Among 13 crystals that contain oxygen, a crystal with a maximum zone-centre phonon frequency without LO shift of 927.93 cm⁻¹ within 20.00 cm⁻¹ is sought. The maximum zone-centre phonon frequency without LO shift is obtained for one candidate after another from PBEsol calculations in VASP. The table below lists the mean nearest-neighbour distance of each candidate, as known from earlier calculations.

```
candidate         structure  mean nearest-neighbour distance (Å)
ZrSi2O6                  C2                                 1.66
SrO                P6_3/mmc                                 2.45
Mg4SiGeO8              P3m1                                 1.81
SiPbO3     cubic perovskite                                 2.01
BaSrZr2O6              Imm2                                 2.19
Mg2TiGeO6                R3                                 1.90
LiBiO3                  R-3                                 2.10
HfO2               fluorite                                 2.17
KCu3O2                 R-3m                                 1.95
BaZrO3     cubic perovskite                                 2.26
YVO4                 I4_1/a                                 1.83
SrCaHf2O6              Amm2                                 2.11
Hf3TiO8                Immm                                 2.01
```

The selection relies on a trend seen in earlier results for crystals that contain oxygen: those with a larger mean nearest-neighbour distance mostly have a lower maximum zone-centre phonon frequency without LO shift.

The search begins with Mg2TiGeO6. Its maximum zone-centre phonon frequency without LO shift is calculated as 693.94 cm⁻¹. With the result too low, a candidate with a smaller mean nearest-neighbour distance is selected, namely ZrSi2O6 at 1.66 Å. It yields 1065.04 cm⁻¹. The linear estimate based on the last two results corresponds to a mean nearest-neighbour distance of approximately 1.75 Å. The next candidate is therefore Mg4SiGeO8, with 1.81 Å, which gives 933.17 cm⁻¹. This crystal matches the target of 927.93 cm⁻¹ within the tolerance. The search ends after three runs.